Screening of crystals of space group P4/mmm for a target density of states near the Fermi level

I wanted to find out which of 12 crystals of space group P4/mmm had a density of states near the Fermi level of 0.239 states/eV per atom, within 0.030 states/eV per atom. The candidates were calculated one at a time with r2SCAN in Quantum ESPRESSO 7.5. Before these calculations, all structures had been relaxed with PBEsol.

The mean atomic mass of each candidate was already known and is listed in the following table.

```
candidate  mean atomic mass (u)
CoNiSi4                    38.3
BaMnAu2                   146.6
NiPtRu2                   114.0
TaCo6W                     89.8
Sc2PCl3                    37.9
AlNi6Cu                    55.3
Ba2TaVO6                   60.3
Mn3NiP                     50.9
AgMo3                      98.9
TiRu2Mo                    86.5
HfNbCN                     74.4
TiRu2W                    108.5
```

Earlier results for crystals of space group P4/mmm showed that those with a higher mean atomic mass mostly had a higher density of states near the Fermi level, and this was used to guide the choice of candidates. The search began with BaMnAu2. Its density of states near the Fermi level came out as 0.645 states/eV per atom. The value was too high. The next candidate therefore had a lower mean atomic mass: TiRu2W, with 108.5 u, which gave 0.651 states/eV per atom. For TiRu2W, the result went the wrong way, against the rule of thumb. The mean atomic mass was therefore not the whole story, and the search continued. To bring the value down, a candidate with a lower mean atomic mass was needed. The choice was HfNbCN, at 74.4 u, and its result was 0.335 states/eV per atom. A linear estimate from the last two results placed the target at a mean atomic mass of about 64.0 u. The nearest candidate left was Ba2TaVO6 (60.3 u), which gave 0.239 states/eV per atom. This crystal was therefore the one sought, found after four runs.